Finding the biaxial strain in its plane that gives W2MoSe2S4 (single layer) a chosen mean nearest-neighbour distance

Here the biaxial strain in its plane serves as the setting to be tuned. The goal is a mean nearest-neighbour distance of 2.4481 Å for W2MoSe2S4 (single layer), within 0.0010 Å, as calculated with PBEsol in VASP. The available runs cover the settings 0, +1, +2 and +4 %. No other setting can be run.

A first calculation is made at +1 %. It yields 2.4278 Å.
The value obtained so far was too low. It is known that stretching a crystal usually moves its atoms apart. The next run therefore used +2 %, on the side this points to. It gave 2.4343 Å.
A straight line through the last two runs reaches the target at about +4.1 %. The nearest available setting is +4 %, which gives 2.4485 Å.
This result lies within the tolerance, so the search ends here.